I search for the share of Ga replaced by Al that gives GaInN2 (Pm) a mean nearest-neighbour distance of 1.987 Å (tolerance 0.002 Å), calculating with PBE in VASP. The settings available to me are 0, 25, 50, 75 and 100 %, and no others.

Starting point: 25 %, giving 2.012 Å. Too high, and the direction is unknown after one run. Second run at 50 %: 1.995 Å. The value moved toward the target without reaching it, so I continue to 75 % and get 1.987 Å. The run at 75 % gives 1.987 Å, which meets the target. I stop here after three runs.